Finding the biaxial strain in the (001) plane that gives LaLuAl2O6 (I-42m) its desired band gap

The aim here is to find the biaxial strain in the (001) plane at which LaLuAl2O6 (I-42m) attains a band gap of 4.05 eV, to within 0.01 eV. The answer comes from calculations with PBE, run in CP2K 2026.2. Relaxation of the crystal structures preceded these calculations and was carried out with r2SCAN. Calculations are available only at the following settings: 0, +1, +2 and +3 %.

A first calculation at 0 % yields 3.79 eV. With the extreme setting of the first run giving too low a result, every remaining candidate lay on a single side of it. Of these, +1 % was tried next, and the calculation returned 3.88 eV. On a linear estimate from the last two runs, the target lies near +2.9 %. The nearest setting on offer is +3 %, with a result of 4.05 eV. This meets the target within the tolerance, and three runs were needed in all.